Matching a desired density within crystals of space group R3m that contain oxygen

Among 11 crystals of space group R3m that contain oxygen, we seek one with a density of 4.53 g/cm³ to within 0.20 g/cm³, calculating the density with rSCAN in VASP 6.6.1 for one candidate at a time. Known values of the mean atomic mass for all candidates are summarised as follows.

| candidate | mean atomic mass (u) |
|---|---|
| KNbO3 | 36.00 |
| BaTiO3 | 46.64 |
| AlBiO3 | 56.79 |
| BaSrTi2O6 | 41.67 |
| MgZnO2 | 30.42 |
| Tl3AsO3 | 105.15 |
| HfTiPb2O6 | 73.68 |
| YAlO3 | 32.78 |
| BaSrZr2O6 | 50.34 |
| Al2O3 | 20.39 |
| AlGaO3 | 28.94 |

In the case of crystals of space group R3m that contain oxygen, earlier work shows that a higher mean atomic mass is largely associated with a higher density, and the search is steered accordingly.

We begin with MgZnO2, for which the density is 4.29 g/cm³. Since the result lies below the target, the next candidate should have a higher mean atomic mass. The choice is YAlO3 (32.78 u), giving 4.47 g/cm³. Agreement with 4.53 g/cm³ is achieved within the tolerance, identifying this crystal as the one sought.